**Locating a crystal of required formation energy among crystals of space group C222 that contain oxygen**

Which of 11 crystals of space group C222 that contain oxygen has a formation energy of −2.13 eV/atom, within 0.08 eV/atom? The formation energy is calculated with PBEsol in VASP 6.6.1, one candidate at a time. For each candidate, the table lists the mean nearest-neighbour distance obtained in earlier calculations.

<table>
<tr><th>candidate</th><th>mean nearest-neighbour distance (Å)</th></tr>
<tr><td>Sn2CO6</td><td>1.630</td></tr>
<tr><td>HfTi2VO8</td><td>1.929</td></tr>
<tr><td>Ge2CO6</td><td>1.541</td></tr>
<tr><td>Ge2SnO6</td><td>1.759</td></tr>
<tr><td>ZrTiGe2O8</td><td>1.919</td></tr>
<tr><td>Zr2HfVO8</td><td>1.987</td></tr>
<tr><td>Si2CO6</td><td>1.482</td></tr>
<tr><td>HfSi3O8</td><td>1.805</td></tr>
<tr><td>ZrHf2O6</td><td>1.939</td></tr>
<tr><td>TiGe2O6</td><td>1.747</td></tr>
<tr><td>HfV3O8</td><td>1.910</td></tr>
</table>

For crystals of space group C222 that contain oxygen, earlier results suggest that a larger mean nearest-neighbour distance usually comes with a lower formation energy, so the choice follows that trend.

1. For Ge2CO6, chosen first, the result is −1.34 eV/atom.
2. The value is too high. Moving to a larger mean nearest-neighbour distance, we calculate TiGe2O6, whose mean nearest-neighbour distance is 1.747 Å, and obtain −2.12 eV/atom.

This crystal is the one sought, and the search ends.